Which of 9 crystals of space group Immm has a longitudinal speed of sound of 9.2 km/s, within 0.2 km/s? The longitudinal speed of sound is calculated with r2SCAN in the unnamed code, one candidate at a time.

For every candidate, the mean atomic mass is known in advance. The values are as follows.

\begin{tabular}{lr}
\hline
candidate & mean atomic mass (u) \\
\hline
Sc4GaN5 & 32.0 \\
IrRu3O8 & 52.0 \\
Ir3RuO8 & 67.1 \\
KAg2Cl3 & 60.2 \\
Sc4InN5 & 36.5 \\
Y2Se3 & 82.9 \\
AlIn2N3 & 49.8 \\
Sc4AlN5 & 27.7 \\
La5As4P & 102.5 \\
\hline
\end{tabular}

Since earlier results for crystals of space group Immm show that those with a higher mean atomic mass mostly have a lower longitudinal speed of sound, the mean atomic mass of each candidate offered a guide to where its longitudinal speed of sound would lie. The first result is that of Ir3RuO8: 6.5 km/s. With the value too low, a candidate with a lower mean atomic mass follows. Sc4InN5, whose mean atomic mass is 36.5 u, gives 8.8 km/s. A straight line through the last two results puts the target at a mean atomic mass of about 31.2 u. Of the candidates left, Sc4GaN5 comes nearest (32.0 u), and it gives 9.2 km/s. With this, the search has found the crystal it was looking for after three runs.